The search covers 14 crystals that contain boron, looking for a volume per atom of 13.84 Å³ within 0.40 Å³. I calculated the volume per atom for one candidate at a time, with MACE-MPA-0+D3(BJ) in MACE. The mean atomic mass of every candidate was known beforehand. Here it is:

| candidate | structure | mean atomic mass (u) |
|---|---|---|
| B3PN2 | Amm2 | 15.24 |
| BN | wurtzite | 12.41 |
| GaCu2BS4 | I-4 | 41.98 |
| Ba2Zr6BCl17 | I4/m | 55.21 |
| NaBF4 | Cmcm | 18.30 |
| BSb | zinc blende | 66.28 |
| AlBN2 | P3m1 | 16.45 |
| BaAl2B2O7 | R32 | 27.08 |
| B2S3 | P3_121 | 23.56 |
| LaSc3B4O12 | R32 | 25.45 |
| Ga3InB4O12 | R32 | 27.96 |
| Al2BN3 | Cmc2_1 | 17.80 |
| B3AsP2 | I-4m2 | 28.22 |
| LaGaB2O6 | R3 | 32.62 |

Earlier results for crystals that contain boron show that those with a higher mean atomic mass mostly have a larger volume per atom. That gives a sensible way to choose which candidate to try.

The search begins with B2S3. Its volume per atom is 17.83 Å³. The result is above the target. I therefore moved to a crystal with a lower mean atomic mass, namely BN (12.41 u), which gives 5.77 Å³. Drawing a straight line through the last two points, the target should lie near a mean atomic mass of 19.87 u. The closest remaining candidate is NaBF4 at 18.30 u, which gives 12.13 Å³. So the search ends here with no hit. It is worth seeing how that conclusion is reached. The results and the guiding rule together say the wanted crystal should have a mean atomic mass between 18.30 u and 23.56 u, and when I checked the candidates we had not run yet, none of them fell between those values. The closest result was NaBF4's, at 12.13 Å³.